The search looks among 9 crystals that contain silver for one with a Debye temperature of 152.08 K, within 10.00 K. Each candidate is calculated in turn with SOGGA in VASP. Earlier calculations provide the volume per atom of all candidates. They are collected in the table below.

| candidate | structure | volume per atom (Å³) |
|---|---|---|
| GaAgSe2 | I-42d | 24.0 |
| AgInTe2 | I-42d | 32.6 |
| Mg2GaAgSe4 | I-42m | 25.0 |
| AgSi2P3 | Cm | 18.9 |
| CuAgSi4P6 | Cm | 18.2 |
| InAgTeSe | I2_12_12_1 | 29.7 |
| InAgSe2 | I-42d | 27.0 |
| CaMgGaAgSe4 | I-4 | 26.8 |
| NaGa2AgSe4 | I-4 | 25.1 |

The search was guided by earlier results for crystals that contain silver. In these, the Debye temperature is mostly lower where the volume per atom is larger.

1. First, InAgTeSe is tried. It gives a Debye temperature of 164.04 K.
2. The result is too high. The next crystal, AgInTe2, has a larger volume per atom of 32.6 Å³. It yields 161.47 K.

With 161.47 K, AgInTe2 meets the target. The search ends here.